Effective electron mass across crystals of three elements: locating a target value

To find a crystal with an effective electron mass of 0.251 mₑ within 0.050 mₑ among 10 crystals of three elements, candidates are calculated one after another with revPBE in SIESTA 5.4.2. Structural relaxation preceded these calculations and used PBE.

For each candidate, the band gap is known from earlier calculations and appears in the following table.

```
candidate  structure  band gap (eV)
Si2CO6          C222           6.09
YNbO4           Imm2           3.79
Ta2Zn2O7       Fd-3m           1.95
Ca2Ta2O7       Fd-3m           2.23
Si7GeC8         P3m1           1.89
Mg3ZnSe4        Cmmm           0.72
Pb5Te4S       I4/mmm           0.58
CaMnTe2         C2/m           0.91
ZrHfO4          P2_1           3.69
TiSiO4        I4_1md           1.54
```

For crystals of three elements, earlier results link a larger band gap with a larger effective electron mass in most cases, which indicates where to look next. TiSiO4 comes first and gives 1.992 mₑ. This is too high, so a crystal with a smaller band gap is next: Pb5Te4S, with 0.58 eV. It gives 0.205 mₑ. With this result the crystal sought is found, and no further candidates are examined.